Out of 13 crystals that contain carbon, which has an elastic constant C33 of 415.35 GPa, within 10.00 GPa? I computed candidates one after another with MACE-MPA-0 in MACE 0.3.16.

Each candidate's formation energy, from earlier calculations:

| candidate | formation energy (eV/atom) |
|---|---|
| TiTa2SiC2 (P-3m1) | -0.5878 |
| YFeBC (P4mm) | -0.2324 |
| MgSnSeC (R3m) | 0.2777 |
| HfTaAl4C5 (R3m) | -0.3710 |
| FeCo2SnC (P4/mmm) | -0.0118 |
| Si7GeC8 (P3m1) | -0.1833 |
| TaNb2MoC3 (R3m) | -0.4807 |
| Ta2Nb2C3 (R3m) | -0.5643 |
| TiMoSiC (P6_3mc) | -0.5345 |
| Hf2TiC2N (P3m1) | -1.2702 |
| Hf2Ta3V2C7 (R3m) | -0.6783 |
| Mn6ZnHgCN (P4/mmm) | -0.0955 |
| Si20SnC3 (P3m1) | 0.2154 |

Earlier results for crystals that contain carbon show that a higher formation energy mostly goes with a lower elastic constant C33, which guides the choice here. Starting with HfTaAl4C5: 345.19 GPa. Fell short. Next, Ta2Nb2C3, whose formation energy is lower at -0.5643 eV/atom, gives 451.59 GPa. Joining the last two results by a straight line, the target falls at a formation energy of about -0.4985 eV/atom. Next is TaNb2MoC3, at -0.4807 eV/atom: 410.01 GPa. It matches 415.35 GPa, which ends the search after three runs.